The target is an in-plane stress of 1.619 GPa for AlGaAsP (R3m), within 0.200 GPa. The setting to vary is biaxial strain in the (11-20) plane. Each run uses LDA in CP2K 2026.2. The settings at which a calculation may be performed are restricted to -1, -0.5, +0.5 and +1 %.

The first result is -0.815 GPa. It comes from the run at -0.5 %. So far the result was too low. It is known that more stretching needs more tensile stress. That pointed to +1 % as the next setting. The run gave 1.753 GPa. The target is 1.619 GPa, and this is within the tolerance. We stop here.